**Which of the crystals of space group R-3m that contain tellurium has the volume per atom we want**

Let's search 8 crystals of space group R-3m that contain tellurium for one whose volume per atom comes to 33.730 Å³, within 0.100 Å³, calculating one candidate at a time with PET-OMat-S+D3(BJ) in UPET 0.3.1. Already known for each candidate is its mean atomic mass, shown below.

```
candidate  mean atomic mass (u)
PbBi6Te10                   161
Sb4Te5Se                    120
NaLaTe2                     104
Bi2Te2Se                    150
As2Te2Se                     97
Bi3SbTe6                    151
Sb2Te2Se                    116
Bi2Te2S                     141
```

Going by earlier results for crystals of space group R-3m that contain tellurium, those whose mean atomic mass is higher mostly have a volume per atom that is larger. That steers the next pick.

We start with NaLaTe2, whose volume per atom comes out as 33.002 Å³.

The result lies below the target. The next candidate therefore has a higher mean atomic mass, namely Sb2Te2Se at 116 u, and gives 30.030 Å³.

Here the rule of thumb fails, since Sb2Te2Se ends up further from the target, so something besides the mean atomic mass plays a part. Since the result is below the target, I picked Bi2Te2Se, whose mean atomic mass is higher, at 150 u. It came out at 31.616 Å³.

This undershoots. The search turns to PbBi6Te10, whose mean atomic mass is higher at 161 u. The result is 33.724 Å³.

So the search is over, since this crystal is the one being looked for.